# Target mean nearest-neighbour distance of Al7As5P2 (R3m) by varying the biaxial strain in the (0001) plane

We searched for the biaxial strain in the (0001) plane that brings the mean nearest-neighbour distance of Al7As5P2 (R3m) to 2.409 Å within 0.001 Å, using PET-MAD-S 1.6 in UPET 0.3.1. The calculations are limited to -1, -0.5, 0, +0.5 and +1 %.

At -0.5 %, the starting value is 2.415 Å.

Because stretching a crystal usually moves its atoms apart, a result that is too high points to -1 %. That run gives 2.409 Å.

That is within tolerance, so no further run is needed. The search took two runs.